This section searches 13 crystals that contain aluminium for a volume per atom of 23.85 Å³, within 0.70 Å³. Calculations are done individually with VASP, using rVV10.

The following table lists the candidates with their mean atomic masses, which are known beforehand.

| candidate | mean atomic mass (u) |
|---|---|
| AlGe2SbTe5 (P3m1) | 103.56 |
| AlBP2 (P-6m2) | 24.93 |
| AlB2As3 (P3m1) | 45.56 |
| AlSe (P6_3mc) | 52.98 |
| AlB2Sb3 (P3m1) | 68.98 |
| AlGaSbAs (P3m1) | 73.35 |
| AlBTeC (P3m1) | 44.35 |
| AlGaIn2O6 (P-6m2) | 42.23 |
| AlB2AsN2 (Cm) | 25.26 |
| ScAl3N4 (P-43m) | 22.74 |
| AlP (wurtzite) | 28.98 |
| CrAlCl2O2 (Pmm2) | 30.31 |
| TiAlI6 (R3) | 104.53 |

For crystals that contain aluminium, earlier results indicate that a higher mean atomic mass mostly goes with a larger volume per atom. The next candidate is chosen on this basis. Starting with AlGe2SbTe5, the result is 29.93 Å³. The result exceeds the target. The next candidate has a lower mean atomic mass: AlGaSbAs (73.35 u), which gives 27.54 Å³. A linear estimate from the last two results gives a mean atomic mass of roughly 26.71 u. The closest remaining candidate is AlB2AsN2 (25.26 u), with a result of 14.48 Å³. The linear estimate is a mean atomic mass of about 59.76 u. Among the candidates not yet calculated, AlSe is closest with 52.98 u. It gives 25.82 Å³. A straight line through the last two results puts the target at a mean atomic mass of about 48.16 u. Of the remaining candidates, AlB2As3 comes nearest (45.56 u), and it gives 18.00 Å³. The search ends without a match. Based on the results so far and the selection rule, the wanted crystal should have a mean atomic mass between 45.56 u and 52.98 u, but none of the remaining candidates falls in that range. The closest result was that of AlSe, at 25.82 Å³.